### A crystal with a target estimated Vickers hardness among crystals of space group P31m

Among 13 crystals of space group P31m, a crystal with an estimated Vickers hardness of 3.27 GPa is sought, with a tolerance of 0.50 GPa. Each candidate is calculated in turn, using MACE-MPA-0 in MACE 0.3.16. For each candidate, the bulk modulus is available from earlier calculations. The table that follows gives these values.

| candidate | bulk modulus (GPa) |
|---|---|
| Al5GaN6 | 178 |
| SiGe8Sn3 | 62 |
| Al3Ga2InAs6 | 68 |
| GeSn6C5 | 109 |
| Si9GeSn2 | 76 |
| AlGa5N6 | 158 |
| B6As2PN3 | 192 |
| In6As5N | 58 |
| AlGa3In2Sb6 | 47 |
| SiSn5C6 | 141 |
| Al3Ga2InP6 | 86 |
| Al3Ga2InN6 | 168 |
| Si5SnC6 | 193 |

Earlier results for crystals of space group P31m show that those with a higher bulk modulus mostly have a higher estimated Vickers hardness. This guides the choice of candidates.

The search starts with Si5SnC6, which gives 20.44 GPa. Since the result is too high, AlGa3In2Sb6 is chosen next for its lower bulk modulus of 47 GPa. It yields 3.47 GPa. This crystal is therefore the one that was sought.